Our aim is a crystal with a density of 7.035 g/cm³, within 0.300 g/cm³, among 10 crystals that contain oxygen. We calculate candidates one after the other with PBE in VASP 6.6.1. Each candidate comes with a known mean atomic mass, listed below.

```
candidate  structure  mean atomic mass (u)
In2Te2O       P4/mmm                   100
As2CO3        P6/mmm                    35
H6C3NO           P-1                     7
Zr2PbO         P-3m1                   101
Bi6O          P6/mmm                   181
Sn3PbO4         P4mm                    78
Si5O          P6/mmm                    26
FePb2O4       spinel                    76
Pb2O          P6/mmm                   143
MgSnO2         P-3m1                    44
```

Among crystals that contain oxygen, a higher mean atomic mass mostly goes with a higher density, according to earlier results. The search uses this to pick candidates. For As2CO3, the first candidate, we get 4.461 g/cm³. We are below the target and move to a higher mean atomic mass: FePb2O4, at 76 u, yields 8.041 g/cm³. We are above the target and move to a lower mean atomic mass: MgSnO2, at 44 u, yields 5.597 g/cm³. After three runs, the search stops here. The results point to a mean atomic mass between 44 u and 76 u for the wanted crystal, yet no untried candidate lies in that interval. The nearest value comes from FePb2O4, with 8.041 g/cm³.